**Search over biaxial strain in the (100) plane for a set band gap of TlCl (Cmcm)**

At what biaxial strain in the (100) plane does the band gap of TlCl (Cmcm) reach 4.04 eV, within 0.01 eV? To be settled by GLLB-SC calculations in GPAW 26.7.0. All crystal structures had first been relaxed with PBEsol. The available settings are -0.5, 0, +0.5 and +1 %. No runs are possible between or beyond them.

Starting at -0.5 % gives 3.96 eV.

A value below the target at the end of the range leaves only one direction open. The run with 0 % comes next and gives 4.02 eV.

Still short of the target after the last step, so further in the same direction, to +0.5 %. Result: 4.04 eV.

That meets the target of 4.04 eV within tolerance. No further runs needed.